# Tuning the lattice parameter c of Sc2Al3GaN6 (Amm2) by share of N replaced by C

Goal: a lattice parameter c of 12.720 Å for Sc2Al3GaN6 (Amm2), within 0.030 Å, by choice of share of N replaced by C. The runs are done with PET-OMat-S in UPET. The calculations can be set up for the following settings and no others: 0, 4.17, 8.33 and 16.67 %.

Starting at 0 % gives 12.529 Å. The first result, taken at an end of the range, was too low. This leaves only one direction open. Running with 8.33 % gives 12.629 Å. The last two runs define a line that meets the target near 15.9 %. Running at 16.67 %, the nearest setting, gives 12.775 Å. The search ends without a setting inside the tolerance. The results for 8.33 % and 16.67 %, which are neighbours, enclose the target of 12.720 Å. Of these, 16.67 % comes closest with 12.775 Å. Drawing a straight line between them gives about 13.5 % for the target.